For ZrO2 (P4_2/nmc), we vary the pressure until the Young's modulus matches 244.8 GPa within 5.0 GPa. All runs use PBEsol in VASP 6.6.1. The available settings are limited to 0, 5, 10, 15 and 20 GPa.

A first run at 0 GPa gives a value of 203.2 GPa.

The result at the extreme setting lies below the target, which leaves settings on a single side. Of these, 5 GPa is the next to run, and it returns 241.5 GPa. This satisfies the tolerance, and the search concludes.